We want to find, among 10 crystals of space group R3m that contain antimony, one whose mean nearest-neighbour distance is 2.67 Å to within 0.01 Å. Each candidate is calculated in turn with LDA in GPAW.

Below we list the mean atomic mass of all candidates, which is already known.

```
candidate   mean atomic mass (u)
GaSbTeSe2                   95.4
Al2SbP                      51.7
CuSiSbS                     61.4
Li2Zn2InSb                  63.5
BiSbTe2S                   123.6
ScSbTeSe2                   90.5
In2SbAs                    106.6
Al2BiSb                     96.2
Li2Zn2AlSb                  48.9
GaSbAs2                     85.3
```

In earlier results for crystals of space group R3m that contain antimony, the mean atomic mass and the mean nearest-neighbour distance mostly rise together, those with a higher mean atomic mass having a larger mean nearest-neighbour distance. We follow this trend in choosing. A first calculation for BiSbTe2S yields a mean nearest-neighbour distance of 2.93 Å. The result is too high. Following the rule of thumb, we pick ScSbTeSe2, which has a lower mean atomic mass of 90.5 u, and obtain 2.76 Å. Since the result is too high, we move to Li2Zn2InSb, whose mean atomic mass of 63.5 u is lower. Its result is 2.67 Å. The result agrees with 2.67 Å within the tolerance, so this is the crystal that was sought.